For LaRh2As2 (P4/nmm), the biaxial strain in the (001) plane giving an in-plane stress of -2.6 GPa within 0.2 GPa is located with PET-OMAD-S calculations in UPET. Only -1.5, -0.75, +0.75 and +1.5 % are supported as settings for new runs.

At +1.5 %, a value of 2.0 GPa is obtained. It is known that more stretching needs more tensile stress. With the current value too high, +0.75 % was therefore chosen next, and 1.0 GPa was obtained.

The linear estimate based on the last two runs is -1.95 %. Taking the nearest available setting, -1.5 %, yields -2.5 GPa. The target of -2.6 GPa is thus met within the tolerance, and the search is concluded after three runs.

Listed below are all of the runs mentioned, in the order in which they were performed.

```
strain (%),in-plane stress (GPa)
1.5,2.0
0.75,1.0
-1.5,-2.5
```